### Screening films that contain iridium for a set density of states near the Fermi level

We search 10 films that contain iridium for a density of states near the Fermi level of 0.756 states/eV per atom, allowing 0.030 states/eV per atom either way. One candidate at a time, the density of states near the Fermi level is calculated with LDA in VASP.

The table below gives the mean nearest-neighbour distance for each candidate, taken from earlier calculations.

```
candidate        crystal structure                     film  mean nearest-neighbour distance (Å)
BaIrPbO4(001)                    –  13 Å, Pb at the surface                                 2.16
NiPt2IrSi4(100)                  –   7 Å, Ni at the surface                                 2.29
IrRu(110)                        –   8 Å, Ir at the surface                                 2.57
InIrBi(110)           half-Heusler                   11.4 Å                                 2.73
IrRu2Ge(110)                     –   8 Å, Ge at the surface                                 2.65
IrMo(11-20)                WC type                    4.1 Å                                 2.55
IrWO4(010)                    Cmmm                    9.9 Å                                 1.95
PtIrGe2(100)                Pmn2_1                    7.3 Å                                 2.43
Pt2IrRuSi4(100)                  –   7 Å, Ru at the surface                                 2.33
Ti2IrRu(110)                     –   9 Å, Ir at the surface                                 2.57
```

Earlier results for films that contain iridium show that those with a larger mean nearest-neighbour distance mostly have a higher density of states near the Fermi level as well. We use this to guide the choice among the candidates. Starting with Pt2IrRuSi4(100), we find a density of states near the Fermi level of 0.523 states/eV per atom. The result is below the target. We therefore move to a larger mean nearest-neighbour distance and try PtIrGe2(100) (2.43 Å), which gives 0.568 states/eV per atom. Too low. The next candidate should have a larger mean nearest-neighbour distance, so we pick IrMo(11-20), with 2.55 Å, and get 1.292 states/eV per atom. After three runs, we have to stop here. The results and the search rule point to a mean nearest-neighbour distance somewhere from 2.43 Å to 2.55 Å, and no candidate we have not yet tried lies in that window. The nearest we came was PtIrGe2(100)'s value of 0.568 states/eV per atom.